The question was which of 12 crystals that contain oxygen had an elastic constant C44 of 61.8 GPa, within 3.0 GPa. We calculated the elastic constant C44 one candidate at a time, with PBE in Quantum ESPRESSO.

Here is the formation energy for each candidate, as known from earlier calculations.

| candidate | structure | formation energy (eV/atom) |
|---|---|---|
| MgZn2CdO4 | P3m1 | -1.5810 |
| BaSrSO | P4/mmm | -2.1790 |
| SnO2 | P3_121 | -1.2644 |
| SrMoO3 | cubic perovskite | -2.3962 |
| SiSb2O7 | P6_3/m | -1.4480 |
| ZnO | wurtzite | -1.4173 |
| Lu2O3 | P-3m1 | -3.6100 |
| MgZnCdO3 | P3m1 | -1.6128 |
| MgMnO2 | P3m1 | -1.9517 |
| NaLiNb2O4 | P-3m1 | -2.2980 |
| BaZrO3 | cubic perovskite | -3.2891 |
| TiO2 | P4_2/mnm | -3.0282 |

For crystals that contain oxygen, earlier results suggested that when the formation energy was higher, the elastic constant C44 was mostly lower. That steered the choice.

Our first calculation was for BaZrO3 and gave an elastic constant C44 of 84.4 GPa.

To bring the value down, the next pick had a higher formation energy. It was TiO2, whose formation energy was -3.0282 eV/atom, and the result was 116.8 GPa.

For TiO2 the value went the wrong way, which showed that formation energy did not tell the whole story. The search continued. Since the result was above the target, we moved to a higher formation energy and took MgZnCdO3 (-1.6128 eV/atom), which gave 22.7 GPa.

From the last two results, a straight line gave about -2.2009 eV/atom as the formation energy to aim for. Among the remaining crystals BaSrSO was closest, at -2.1790 eV/atom, and it gave 26.6 GPa.

To bring the value up, the next pick had a lower formation energy. It was SrMoO3, whose formation energy was -2.3962 eV/atom, and the result was 63.6 GPa.

So this was the crystal we had been looking for.